Here 11 crystals of three elements are searched for an effective hole mass of 2.093 mₑ, within 0.080 mₑ. LAK runs in VASP take them one after another. Before these calculations, all structures had been relaxed with r2SCAN.

Earlier calculations give the band gap of each candidate:

| candidate | band gap (eV) |
|---|---|
| Al5GaN6 (Amm2) | 3.89 |
| K3MoI6 (Fm-3m) | 2.27 |
| Sc2AlN3 (C2/m) | 1.06 |
| CrMoO6 (Amm2) | 1.79 |
| Zn3CdO4 (Cm) | 0.97 |
| HfSi3O8 (Immm) | 4.51 |
| Si4Ge5Sn (Cm) | 0.80 |
| AlGa4P5 (R3m) | 2.26 |
| LuTaO4 (P2/c) | 4.77 |
| Hf2Pb3O7 (I4/mmm) | 2.69 |
| In5As4P (Imm2) | 0.71 |

Among crystals of three elements, those with a larger band gap mostly have a larger effective hole mass, according to earlier results. The choice follows that. AlGa4P5 comes first, with an effective hole mass of 0.282 mₑ. Too low. A crystal with a larger band gap comes next: LuTaO4, at 4.77 eV. It gives 2.051 mₑ. Done in two runs: this crystal is the one that was looked for.